Calculations with PBE in GPAW were used to determine the pressure at which the minimum optical phonon frequency of AlGa (P4/mmm) reaches 142.71 cm⁻¹, within 2.00 cm⁻¹. No settings other than 0, 2, 4, 6 and 8 GPa were considered in the calculations.

First, a run at 0 GPa is performed, giving 124.73 cm⁻¹. The extreme setting used first gave too low a value. Consequently, only the settings on one side were left to be tried, and the run with 4 GPa followed, yielding 143.01 cm⁻¹. This meets the target: at 4 GPa, 143.01 cm⁻¹ is obtained. In total, two runs were made.